We look for a Debye temperature of 379 K, within 10 K, among 9 crystals that contain silicon. The candidates are calculated one after the other with MACE-MPA-0, run in MACE.

The table below gives the mean atomic mass of each candidate, which is known in advance.

<table>
<tr><th>candidate</th><th>structure</th><th>mean atomic mass (u)</th></tr>
<tr><td>HfSiO4</td><td>F-43m</td><td>45.10</td></tr>
<tr><td>Ru5Si2Ge</td><td>P2/m</td><td>79.27</td></tr>
<tr><td>Ni7Si2Ge2</td><td>P3m1</td><td>55.66</td></tr>
<tr><td>ZrSi4GeSn2O16</td><td>Fmmm</td><td>32.07</td></tr>
<tr><td>YTaSiGe</td><td>Pc</td><td>92.64</td></tr>
<tr><td>CoNi5Ir2Si8</td><td>Pm</td><td>60.09</td></tr>
<tr><td>ZrTa2SiC2</td><td>P-3m1</td><td>84.21</td></tr>
<tr><td>TiSi2GeO8</td><td>Pm</td><td>25.39</td></tr>
<tr><td>HfSiGeSnO8</td><td>P2</td><td>43.83</td></tr>
</table>

For crystals that contain silicon, earlier results suggest a pattern. Where the mean atomic mass is higher, the Debye temperature is mostly lower. We let this guide the search.

First in line is Ru5Si2Ge. The calculated Debye temperature is 455 K. We are above the target, so the next crystal should have a higher mean atomic mass. ZrTa2SiC2 fits, with 84.21 u, and gives 383 K. The result lies within the tolerance, so we have found the crystal we wanted after two runs.